Among 10 crystals that contain carbon, the one with a band gap of 1.1 eV, within 0.2 eV, is sought. The band gap is calculated for one candidate at a time, with HSE06@PBE in GPAW 26.7.0. Relaxation of the structures was done beforehand, with PBE.

The table below gives the known mean atomic mass of every candidate.

```
candidate,mean atomic mass (u)
LuAlCdC2 (P-4m2),67.7
GeSnC2 (P3m1),53.8
SiC (zinc blende),20.0
Sn2CO6 (C222),38.4
NaLi3C2O6 (C2/m),13.7
ZrC (P6_3mc),51.6
BaCO3 (R3m),39.5
ZnHgC2O6 (R-3),38.6
SiSn2CO8 (C2),33.8
ZnCdC2S6 (R-3),39.4
```

Earlier results for crystals that contain carbon show that those with a higher mean atomic mass mostly have a smaller band gap. This is used to guide the choice.

First, BaCO3 is calculated. The result is 6.2 eV. This is too high. So a crystal with a higher mean atomic mass is taken next: LuAlCdC2, with 67.7 u. It gives 1.2 eV. This is the crystal that was looked for, and the search ends.